This search looks for the pressure at which Hf5CuSn3 (P6_3/mcm) has a lattice parameter c of 5.6862 Å, within 0.0060 Å. Each run uses PBEsol in the unnamed plane-wave code. Runs are available only at 0, 2, 4 and 8 GPa.

At 0 GPa, the first run gives 5.7509 Å. So far the result is too high. Because pressure usually shortens the lattice parameters, the search moved to 2 GPa. That run gave 5.7194 Å.

From a straight line through the last two runs, the target lies at about 4.1 GPa. At 4 GPa, the nearest setting, the result is 5.6899 Å. This is within the tolerance of the target, so the search stops.